For Zn3Cd4Te7 (Imm2), we look for the biaxial strain in the (001) plane at which the density comes to 5.70 g/cm³, within 0.01 g/cm³. Each run is a calculation with PET-MAD-S 1.6 in UPET 0.3.1. Calculations are available only at the following settings: -2.4, -1.6, -0.8 and 0 %.

The search begins at 0 %, where the result is 5.67 g/cm³. The value so far is too low. Since stretching a crystal usually lowers its density, the next setting should lie on the side this indicates, so we try −0.8 %. It gives 5.70 g/cm³. This lies close enough to the target, and we stop here.